This section follows a search through 13 crystals that contain gallium for an effective electron mass of 0.53 mₑ, with a tolerance of 0.02 mₑ, where each candidate was calculated in turn with r2SCAN+rVV10 in VASP. The geometries were taken from an earlier relaxation with r2SCAN. Known from earlier work, the minimum direct gap of each candidate appears in the table below.

```
candidate    structure  minimum direct gap (eV)
Al3Ga5N8          P3m1                     3.00
Ga2In4As3P3       P3m1                     0.37
Ga2CuAuS4          I-4                     0.78
GaInCdTe4         P222                     0.97
Al2GaIn2N5       I-4m2                     1.34
Ga3In2P5           R3m                     1.18
Lu2AlGaO6           Cm                     3.83
AlGaIn2O6           Cm                     2.54
ScAlGa2N4           Pm                     3.17
Sc2AlGaO6           Cm                     4.59
ZnGa4CdSe8          C2                     1.89
Ga7As6P            R3m                     1.05
ScGaO3             R32                     4.56
```

For crystals that contain gallium, previous results indicate that the effective electron mass is mostly larger when the minimum direct gap is larger, and the search made use of this.

Ga2In4As3P3 is taken first, and its effective electron mass comes to 0.05 mₑ. Since the result lies below the target, the next candidate has a larger minimum direct gap. It is Sc2AlGaO6, at 4.59 eV, and it gives 0.53 mₑ. This is the crystal that was sought, and the search ends here.